### Finding the strain along [11-20] under uniaxial stress that gives InSe (R3m) the minimum direct gap we want

Our task is to find the strain along [11-20] under uniaxial stress at which InSe (R3m) has a minimum direct gap of 0.248 eV, within 0.007 eV. We shall do this by running PBE+D3(BJ) calculations in the unnamed code. Runs are possible at 0, +0.75, +1.5 and +2.25 %, and at no other settings in between or beyond these.

Our first calculation is at 0 %. The result is 0.296 eV.
Our first run sat at one end of the range of settings, and the value it gave was too high. The only way forward is towards the other end, so we try +1.5 % next and obtain 0.203 eV.
Fitting a straight line to the last two runs puts the target at about +0.77 %. Running at the nearest available setting, +0.75 %, we obtain 0.250 eV.
This is near enough to 0.248 eV, so we stop after three runs.